# Adjusting pressure to reach a target minimum direct gap for LuYAl2O6 (P-3m1)

Using PBE in CP2K, I search for the pressure that gives LuYAl2O6 (P-3m1) a minimum direct gap of 4.03 eV, with a tolerance of 0.03 eV. The workflow only runs at a fixed set of settings, so I can choose among 0, 5, 10 and 20 GPa and no other values.

I start at 0 GPa, which gives 3.85 eV.

Run one was made at the extreme setting and fell short of the target. With the remaining settings all on one side, 5 GPa came next. Its result was 4.02 eV. The search is complete after two runs, as the result falls within the tolerance.